A target band gap among crystals that contain potassium

The question: which of 14 crystals that contain potassium has a band gap of 2.6 eV, within 0.2 eV? We calculate the band gap with LDA in FLEUR, one candidate at a time. Before these calculations, the crystal structures were relaxed with a different method, PBEsol. Here are the candidates with their known mean atomic mass:

| candidate | mean atomic mass (u) |
|---|---|
| KNa3H4 (Pm-3m) | 14.0 |
| K3NaF4 (Pm-3m) | 27.0 |
| KGa2In2 (I4/mmm) | 81.6 |
| KMgF3 (cubic perovskite) | 24.1 |
| K2NaRhF6 (Fm-3m) | 31.8 |
| K3NaH4 (Pm-3m) | 18.0 |
| KPdF3 (cubic perovskite) | 40.5 |
| KCoO2 (R-3m) | 32.5 |
| KIn9Co2 (P6/mmm) | 99.2 |
| KNaF2 (P4/mmm) | 25.0 |
| RbKH2 (P4/mmm) | 31.6 |
| KCl (rock salt) | 37.3 |
| KAlAgF5 (Pmmm) | 33.6 |
| KF (rock salt) | 29.0 |

Earlier results give a guide for crystals that contain potassium: when the mean atomic mass is higher, the band gap is mostly smaller. The first candidate, KPdF3, comes out at 0.0 eV. Too low, so we move to a lower mean atomic mass and try KNa3H4 (14.0 u), which gives 2.6 eV. This is the crystal we were looking for, found after two runs.